## Selection of a crystal from crystals of space group P-1 that contain nitrogen by its band gap

Which of 12 crystals of space group P-1 that contain nitrogen has a band gap of 0.4 eV, within 0.1 eV? This was determined by calculating the band gap of one candidate at a time in the unnamed code with rVV10. Values of formation energy known from earlier calculations are listed below for each candidate:

```
candidate      formation energy (eV/atom)
PdH12C12N2Cl4                     −0.2638
H2C9S2Br2N2                        0.0417
H2C9S2N2Cl2                       −0.0037
H13C16NO2                         −0.2521
FeC2S2N2                           0.0584
H5C5SN3                           −0.0501
H3C4S2NO                          −0.2232
H2C8SNF3                          −0.3869
Se3C4N5                            0.4490
NiH12C12N2Cl4                     −0.2647
HgH4C3NCl2                        −0.3060
C8NCl4                             0.0154
```

Among crystals of space group P-1 that contain nitrogen, band gap mostly falls as formation energy rises according to earlier results. This trend was used to pick the next candidate.

A first calculation for C8NCl4 yields 1.1 eV.

As the result is above the target, FeC2S2N2 was chosen next for its higher formation energy (0.0584 eV/atom). This gives 0.4 eV.

The search therefore stops here, since this is the crystal that was sought.